Among 9 crystals that contain tellurium, I looked for one with an elastic constant C44 of 11.0 GPa (within 2.0 GPa), calculating candidates one by one with MACE-MPA-0 in MACE 0.3.16.

Listed here is the volume per atom of each candidate, as obtained in earlier calculations.

| candidate | volume per atom (Å³) |
|---|---|
| W2TeO9 (P-3m1) | 14.204 |
| Ga2TeS (R-3m) | 22.545 |
| FeNi2TeO6 (R3) | 11.133 |
| ZnTe (zinc blende) | 29.864 |
| Zn5BeTeS5 (P3m1) | 20.607 |
| Ba3GeTe4 (Pm-3m) | 40.694 |
| Ca4Te3Se (Pm-3m) | 31.285 |
| In2TeS (R-3m) | 27.149 |
| Cd3HgTe2S2 (P3m1) | 31.579 |

Among crystals that contain tellurium, a larger volume per atom has generally gone together with a lower elastic constant C44 in earlier results. The selection here is guided accordingly.

Starting with In2TeS, the result is 19.7 GPa.

That is too high, so the next candidate should have a larger volume per atom: ZnTe, at 29.864 Å³. It gave 28.8 GPa.

This result for ZnTe runs against the expected trend, so the volume per atom cannot be relied on entirely. Since the result is above the target, I chose a crystal with a larger volume per atom, namely Cd3HgTe2S2 (31.579 Å³), which gave 11.7 GPa.

That matches the target of 11.0 GPa, so this crystal is the one looked for.